Calculations with TPSS in VASP, one candidate at a time, look for a minimum direct gap of 0.689 eV within 0.090 eV among 15 crystals that contain sulfur. Geometries come from a relaxation with r2SCAN.

Already known mean atomic mass per candidate:

<table>
<tr><th>candidate</th><th>structure</th><th>mean atomic mass (u)</th></tr>
<tr><td>CdPbTeS</td><td>R3m</td><td>119.82</td></tr>
<tr><td>CuBiS2</td><td>R-3m</td><td>84.16</td></tr>
<tr><td>Mg8Se5S3</td><td>R3m</td><td>42.84</td></tr>
<tr><td>Zn3SeS2</td><td>P3m1</td><td>56.54</td></tr>
<tr><td>ZrSnS4</td><td>P-4m2</td><td>56.36</td></tr>
<tr><td>Sn4Se7S</td><td>C2</td><td>88.31</td></tr>
<tr><td>AgGaS2</td><td>I-42d</td><td>60.43</td></tr>
<tr><td>Cd2SeS</td><td>I2_12_12_1</td><td>83.96</td></tr>
<tr><td>MgZn2CdS4</td><td>Amm2</td><td>49.46</td></tr>
<tr><td>WSO6</td><td>Cmmm</td><td>38.99</td></tr>
<tr><td>BeS</td><td>wurtzite</td><td>20.54</td></tr>
<tr><td>Cd3TeSeS</td><td>Imm2</td><td>95.98</td></tr>
<tr><td>HgSO4</td><td>Pmn2_1</td><td>49.44</td></tr>
<tr><td>PdPbS2</td><td>Imma</td><td>94.44</td></tr>
<tr><td>KNiPS4</td><td>P4_2/mnm</td><td>36.71</td></tr>
</table>

Previous results for crystals that contain sulfur mostly pair a higher mean atomic mass with a smaller minimum direct gap, and candidates are chosen accordingly.

1. For CuBiS2, the first candidate, minimum direct gap is 0.899 eV.
2. The result is too high, which points to a higher mean atomic mass. The next candidate is therefore Sn4Se7S, with a mean atomic mass of 88.31 u, and it gives 1.537 eV.
3. Contrary to the rule of thumb, Sn4Se7S moved the result away from the target. Something besides mean atomic mass matters here. The search goes on. We need a lower value and therefore a higher mean atomic mass. The next candidate, Cd3TeSeS (95.98 u), yields 0.696 eV.

Close enough to 0.689 eV, so this is the crystal sought.